Screening crystals that contain tungsten for a given density of states near the Fermi level

Which of the 13 crystals that contain tungsten has a density of states near the Fermi level within 0.020 states/eV per atom of 0.301 states/eV per atom? I calculated the candidates in turn with LDA, using GPAW. Each candidate's mean atomic mass, which was available beforehand, is given below.

\begin{tabular}{lrr}
\hline
candidate & structure & mean atomic mass (u) \\
\hline
TaWN & P4/nmm & 126.27 \\
AlW & Cmmm & 105.41 \\
Zr2HfWSi4 & Pm & 82.14 \\
WN & wurtzite & 98.92 \\
TaWMo2 & Heusler & 139.17 \\
TiTaW2 & Pmmm & 149.12 \\
WMoSiC & Pmm2 & 79.97 \\
Zr2TaWSi4 & Pm & 82.45 \\
AgWO3 & cubic perovskite & 67.94 \\
ZrWSi4 & F222 & 64.57 \\
TaW & Fd-3m & 182.39 \\
WMoSi3Ge & P4mm & 72.78 \\
WS3 & ReO3 type & 70.00 \\
\hline
\end{tabular}

As a guide, earlier results for crystals that contain tungsten suggest that a higher mean atomic mass usually goes with a higher density of states near the Fermi level, and candidates are chosen on that basis.

The first candidate is Zr2HfWSi4, with a calculated density of states near the Fermi level of 0.498 states/eV per atom.

The value is too high. Moving to a lower mean atomic mass, the next candidate was ZrWSi4, with 64.57 u, and it gave 0.297 states/eV per atom.

This crystal is accordingly the one that was being looked for, and no further candidates need to be examined.